**Finding the strain along [001] under uniaxial stress that gives ZrHfCN (P2/m) the wanted mean nearest-neighbour distance**

To find the strain along [001] under uniaxial stress that brings the mean nearest-neighbour distance of ZrHfCN (P2/m) to 2.287 Å, within a tolerance of 0.001 Å, a sequence of rev-vdW-DF2 calculations was run with CP2K. Only the settings -1.5, -1, -0.5 and 0 % are accessible to the calculations, which restricts the comparison to these points.

A calculation at 0 % provides the starting value of 2.302 Å.
The result so far was too high, and since stretching a crystal usually moves its atoms apart, the next run used -1 %, which gave 2.293 Å.
Drawing a straight line through the last two points suggests roughly -1.67 %, so the run is made at the nearest setting, -1.5 %, which yields 2.287 Å.
As this result falls within the tolerance around the target of 2.287 Å, the search stopped at this point.